The question was which of 9 crystals that contain aluminium had an elastic constant C44 of 108.5 GPa, within 3.0 GPa. We calculated the elastic constant C44 one candidate at a time, with PBE in VASP. Earlier work had computed the formation energy for all candidates. The values follow.

| candidate | structure | formation energy (eV/atom) |
|---|---|---|
| Na2LiAlF6 | Fm-3m | -3.1440 |
| Al5AsP4 | R3m | -0.5960 |
| Al4GaSbAs4 | R3m | -0.3693 |
| Al2AsP | R-3m | -0.2744 |
| AlNi | CsCl type | -0.6639 |
| Sc2AlGaN4 | R3m | -1.2004 |
| Al2GaSb2As | P3m1 | -0.2314 |
| AlGa4P5 | I-4m2 | -0.4616 |
| GaAlN2 | P3m1 | -0.9303 |

Among crystals that contain aluminium, a higher formation energy had mostly gone with a lower elastic constant C44 in earlier results. We used this to choose.

First came AlGa4P5. Its elastic constant C44 was 63.7 GPa. The value fell short, so we moved to a lower formation energy. Sc2AlGaN4, at -1.2004 eV/atom, gave 108.3 GPa. This was the crystal we were looking for. The search stopped.